Question: at which pressure does the mean nearest-neighbour distance of SnGeSiC (Pmm2) come to 2.056 Å, within 0.004 Å? I answer it with r2SCAN calculations in GPAW 26.7.0. Runs are possible at 0, 4, 8, 12 and 16 GPa only.

The first run, at 0 GPa, gives 2.120 Å. I need to correct a value that is too high. Given that pressure usually brings the atoms closer together, the setting to try is 8 GPa. It yields 2.075 Å.

The last two points, joined by a straight line, put the target near 11.4 GPa. Closest available: 12 GPa. It gives 2.057 Å. This result is within the tolerance, so no further runs are needed.